Which pressure brings the volume per atom of TiNiSi (Pnma) to 13.016 Å³, within 0.030 Å³? PBE calculations in VASP give the answer. Runs are possible only at 0, 3, 6 and 9 GPa.

The search starts at 0 GPa, which gives 13.218 Å³. The current result is too high. This points to 6 GPa, because pressure lowers the volume per atom, and the run at 6 GPa gives 12.793 Å³. From the last two runs, a straight line points to about 2.9 GPa. Running at the nearest setting, 3 GPa, gives 12.996 Å³. That is close enough to the target of 13.016 Å³, and the search stops after three runs.